This search determines which of 8 crystals that contain bromine reaches a minimum direct gap of 0.76 eV within 0.06 eV. The minimum direct gap is obtained with HSE06 in VASP, for one candidate per run. Prior to these calculations, all structures were relaxed with r2SCAN+D3(BJ). For guidance, the previously known mean atomic mass of each candidate is listed.

```
candidate  structure  mean atomic mass (u)
TiPBr           P3m1                    53
HgBr          I4/mmm                   140
TiPbBr6         P312                    92
Zn2PBr          P3m1                    60
SrPbBr4       P4/nmm                   102
SnPbBr6         P312                   101
ZrPbBr6         P312                    97
GePbBr6         P312                    95
```

In earlier results for crystals that contain bromine, crystals with a higher mean atomic mass mostly also had a larger minimum direct gap, and this is used to direct the search.

The first candidate is SrPbBr4. Its minimum direct gap is 3.83 eV.

To lower the result, Zn2PBr is chosen, whose mean atomic mass is lower (60 u). Its value is 0.76 eV.

Zn2PBr meets the target with 0.76 eV. The search required two runs.